Out of 16 crystals with the half-Heusler structure, we wanted the one whose maximum zone-centre phonon frequency without LO shift is 313.28 cm⁻¹, give or take 10.00 cm⁻¹. Each candidate was calculated in turn with r2SCAN, using VASP. We already have the bulk modulus of each candidate from previous calculations. They are:

```
candidate  bulk modulus (GPa)
KNaSe                      21
InNiBi                     82
HfNiSi                    168
YPtSb                     108
LuNiP                     128
InNiSb                     95
YPdGe                      96
CoPtSi                    221
ScNiP                     129
ScPtSb                    124
HfNF                      236
ZrCoAs                    164
HfPdSi                    159
YCdPd                      76
VNiSi                     191
NbCoSi                    207
```

For crystals with the half-Heusler structure, earlier results suggest a trend: the bulk modulus and the maximum zone-centre phonon frequency without LO shift tend to rise together, so those with a higher bulk modulus mostly have a higher maximum zone-centre phonon frequency without LO shift. This guides which one to pick.

For the first run I took LuNiP, and the result is 246.25 cm⁻¹.

The value is too low. Going to a higher bulk modulus leads to ZrCoAs at 164 GPa, which gives 252.65 cm⁻¹.

That is too low, so the next candidate should have a higher bulk modulus: VNiSi, with a bulk modulus of 191 GPa. It gives 331.42 cm⁻¹.

From a linear estimate based on the last two results, a bulk modulus of about 185 GPa is needed. Among the remaining crystals HfNiSi, at 168 GPa, is nearest to that. It gives 308.38 cm⁻¹.

That is close enough to 313.28 cm⁻¹, so the search stops with this crystal.